The aim is to find the pressure at which K2InBiI6 (Fm-3m) has a volume per atom of 47.7 Å³, to within 0.9 Å³. Each trial setting is calculated with AM05 using SIESTA. Runs are available at 0, 1.5, 3 and 4.5 GPa and at no other settings.

At 0 GPa, the starting point, the calculation yields 49.4 Å³. The value obtained so far is too high. Since pressure lowers the volume per atom, the next run uses 3 GPa, which gives 42.3 Å³. We next run at 1.5 GPa, which lies between 0 GPa and 3 GPa, since the target falls between their results. The outcome is 45.1 Å³. Since 0 GPa and 1.5 GPa are neighbours among the available settings and the target of 47.7 Å³ lies between their results, there is nothing further to try. Neither result is within the tolerance. The nearer one belongs to 0 GPa, at 49.4 Å³. Interpolating linearly between them, the target would be met at roughly 0.6 GPa.